Using SIESTA with PBE, I determine which of 11 crystals of two elements has a minimum optical phonon frequency of 167.7 cm⁻¹, to within 5.0 cm⁻¹, by calculating one candidate after another.

The table below lists the bulk modulus of each candidate, taken from earlier calculations.

```
candidate	bulk modulus (GPa)
TaCu (WC type)	166
NbW3 (Fm-3m)	272
Ti3Sn (Cu3Au type)	111
Ba4Sr (I4/m)	18
HgSb4 (P2_1/c)	21
LiAg2 (cubic Laves)	54
Zn3Au (R-3m)	103
Sn3N4 (I-43d)	70
Ir2Sb (antifluorite)	205
SrSi2 (I4_1/amd)	52
Ni3Pt (Cu3Au type)	193
```

Earlier results for crystals of two elements show that those with a higher bulk modulus mostly have a higher minimum optical phonon frequency. I use this to guide the choice of the next candidate. The first candidate is SrSi2, which gives 118.2 cm⁻¹. Since the result falls short of the target, I choose Ti3Sn, with a higher bulk modulus of 111 GPa. It yields 161.5 cm⁻¹. With the result below the target, I go to a higher bulk modulus and calculate TaCu (166 GPa). It gives 107.6 cm⁻¹. For TaCu, the value went the wrong way, contrary to the rule of thumb, so the bulk modulus does not decide everything. I go on. Since the result falls short of the target, I choose NbW3, with a higher bulk modulus of 272 GPa. It yields 170.1 cm⁻¹. That matches the target of 167.7 cm⁻¹ within the tolerance, and I stop after four runs.